To find the biaxial strain in the (010) plane that brings the density of Zn3Ag3Sn2 (Pm) to 8.58 g/cm³, within a tolerance of 0.01 g/cm³, a sequence of PBEsol calculations was run with VASP. It should be kept in mind that the available settings are limited to -0.5, 0, +0.5 and +1 %.

At 0 %, the initial calculation yields 8.56 g/cm³.

The result so far was too low, and since stretching a crystal usually lowers its density, the next run used −0.5 %, which gave 8.59 g/cm³.

Since this meets the target of 8.58 g/cm³ within the tolerance, the search ended here, having required two runs in all.